### Searching films that contain palladium for a target maximum atomic spin moment

Which of 15 films that contain palladium has a maximum atomic spin moment of 4.107 μB, within 0.100 μB? The maximum atomic spin moment is calculated with PBE in VASP, one candidate at a time.

The density of states near the Fermi level of every candidate is known from earlier calculations:

```
candidate        crystal structure                     film  DOS within 0.2 eV of the Fermi level (states/eV per atom)
MnZnPd4(010)                P2_1/m                    8.3 Å                                                      0.359
Fe3CoNiPd(010)                Amm2                    5.6 Å                                                      1.103
CoNiPd(100)                   I4mm                    5.3 Å                                                      1.311
Co3Ag2Pd(11-20)                  –   8 Å, Pd at the surface                                                      1.189
Ni4Pd(10-11)                  R-3m                    8.9 Å                                                      1.639
NiPd2Pt2(100)                    –   8 Å, Ni at the surface                                                      1.742
FeCoPd2(110)                  Pmmm                    8.8 Å                                                      0.957
Co2PdRuSi4(100)                  –   9 Å, Pd at the surface                                                      0.627
Co2Pd3(001)                      –  10 Å, Co at the surface                                                      1.238
Co4Pd(010)                    Immm                    7.1 Å                                                      1.240
Ni3Pd2(001)                   C2/m                   16.4 Å                                                      1.593
MnAlNiPd(110)                 P4mm                    4.2 Å                                                      0.556
MnCoNiPd(110)                 Pmm2                    6.5 Å                                                      0.945
Fe2PdPt(110)                  Pmmm                    6.6 Å                                                      0.883
CoNi2Pd(010)                  C2/m                    5.2 Å                                                      1.480
```

The choice draws on earlier results for films that contain palladium: there, a higher density of states near the Fermi level usually comes with a smaller maximum atomic spin moment.

1. First calculated is Fe3CoNiPd(010): 3.046 μB.
2. Below the target. Next is Co2PdRuSi4(100), whose density of states near the Fermi level is lower at 0.627 states/eV per atom, giving 0.487 μB.
3. The value of Co2PdRuSi4(100) went the wrong way, so the density of states near the Fermi level does not settle the result on its own. The search continues. Since the result lies below the target, MnZnPd4(010) comes next, with a lower density of states near the Fermi level of 0.359 states/eV per atom. Its value is 4.115 μB.

With this result, the crystal sought is found after three runs.